Search over 14 crystals of space group Pm-3m for an entropy at 298 K of 48 J/(K·mol of atoms), within 1 J/(K·mol of atoms). Method: PBEsol. Program: VASP. One candidate per run.

From earlier calculations, the candidates have the following values of mean nearest-neighbour distance.

```
candidate  mean nearest-neighbour distance (Å)
K8Te3Se                                   3.40
Na4I3Br                                   3.15
Sc4AsP3                                   2.65
TaO                                       2.10
Mg3PbS4                                   2.72
Ti4C3N                                    2.14
TiTa3C4                                   2.21
Ca3MgS4                                   2.77
Y4PS3                                     2.75
La3PbS4                                   2.92
Ba4SeS3                                   3.19
La4P3Se                                   2.99
Rb3KCl4                                   3.24
Li4BrCl3                                  2.58
```

Trend for crystals of space group Pm-3m: larger mean nearest-neighbour distance, mostly higher entropy at 298 K. Used to guide the search.

First candidate: TaO, with 23 J/(K·mol of atoms).

Too low, so the search moves to a larger mean nearest-neighbour distance. La4P3Se has 2.99 Å and gives 35 J/(K·mol of atoms).

The result is below the target. K8Te3Se has a larger mean nearest-neighbour distance (3.40 Å) and is tried next. It gives 47 J/(K·mol of atoms).

That matches 48 J/(K·mol of atoms). Search done after three runs.